Search over biaxial strain in the (001) plane for a target bulk modulus in GeSn (zinc blende)

For GeSn (zinc blende), runs with PBEsol in Quantum ESPRESSO 7.5 search for the biaxial strain in the (001) plane that brings the bulk modulus to 48.76 GPa, within 0.80 GPa. Runs are possible only at -3, -1.5, 0, +1.5 and +3 %.

The search begins at 0 %, with a result of 53.03 GPa. With the value above target and no direction yet known, a run at +1.5 % follows and yields 49.24 GPa. The target of 48.76 GPa is met within the tolerance, and the search is complete after two runs.